## Matching a target volume per atom within crystals of space group Cm

Which of 9 crystals of space group Cm has a volume per atom of 18.531 Å³, within 0.700 Å³? Runs with MACE-MPA-0+D3(BJ) in MACE test one candidate at a time.

Known mean atomic mass of the candidates:

```
candidate      mean atomic mass (u)
AlGa6InN8                      42.0
Zn3Cd5S8                       63.4
HgCdSe2                       117.7
Hf2TeSe3                      120.2
LaY2ScO6                       45.8
Mg2ZrHfTi2O10                  35.9
ZnSn5O6                        62.9
Mg2Al3GaO8                     23.4
Sb4AsTe4Br                    115.2
```

Earlier results for crystals of space group Cm show a trend. Those with a higher mean atomic mass mostly have a larger volume per atom. This guides the choice of candidates. Start with AlGa6InN8. The run gives 11.767 Å³. Too low. So the next candidate has a higher mean atomic mass. This is ZnSn5O6, at 62.9 u. Result: 18.060 Å³. This crystal meets the target. The search is complete.